Among 11 crystals of space group R-3m, one with a degree of spin polarisation near the Fermi level of 29.0 % within 2.0 % is sought. Candidates are calculated one after the other with r2SCAN using the unnamed code. The crystal structures used in these calculations had previously been relaxed with PBEsol.

Values of the mean atomic mass, available beforehand for every candidate, are collected in the table below.

```
candidate	mean atomic mass (u)
Co3Ru4	83
Fe2Ni5	58
TaCrN2	65
CoNi6Pt	76
MnCoNi6	58
Co2Ni2Cu	60
CoPt	127
FeNi	57
CoAg	83
CoW	121
In2Co3Te2	95
```

Among crystals of space group R-3m, a higher mean atomic mass has generally been found to accompany a lower degree of spin polarisation near the Fermi level in earlier results. The selection of candidates is guided accordingly. The first candidate is CoNi6Pt, with a degree of spin polarisation near the Fermi level of 70.8 %. The result is above the target, which points to a crystal with a higher mean atomic mass. For CoW, with a mean atomic mass of 121 u, the value obtained is 15.9 %. The result is below the target, which points to a crystal with a lower mean atomic mass. For In2Co3Te2, with a mean atomic mass of 95 u, the value obtained is 30.3 %. The deviation from the target lies within the tolerance. This crystal is accordingly the one sought, found after three runs.